The minimum direct gap should be 1.85 eV, within 0.04 eV. Candidates: 9 crystals of space group P4mm, calculated in turn with PBE in CP2K. Before the calculations, each structure was relaxed using PBE+D3(BJ).

Known mean atomic mass of each candidate:

| candidate | mean atomic mass (u) |
|---|---|
| CdSnO2 | 65.78 |
| ZrPbI2O2 | 97.37 |
| CaZrI2O2 | 69.52 |
| KNbSb2O6 | 47.15 |
| SrZrI2O2 | 77.44 |
| ZnSnO2 | 54.02 |
| BaZrI2O2 | 85.73 |
| NaNbSb2O6 | 45.54 |
| LiNbSb2O6 | 43.94 |

Among crystals of space group P4mm, a higher mean atomic mass has mostly gone with a larger minimum direct gap in earlier results. The search uses this to pick candidates. First candidate: NaNbSb2O6, minimum direct gap 1.22 eV. Below target. Next is CdSnO2, with a higher mean atomic mass of 65.78 u: 1.11 eV. The rule of thumb fails for CdSnO2: its result moved away from the target. So mean atomic mass is not the only factor. The search goes on. To bring the value up, ZrPbI2O2 is chosen for its higher mean atomic mass (97.37 u). Result: 2.05 eV. Linear estimate: target near mean atomic mass 90.65 u. BaZrI2O2, at 85.73 u, is closest among those left and gives 1.85 eV. This crystal matches the target within the tolerance, which ends the search after four runs.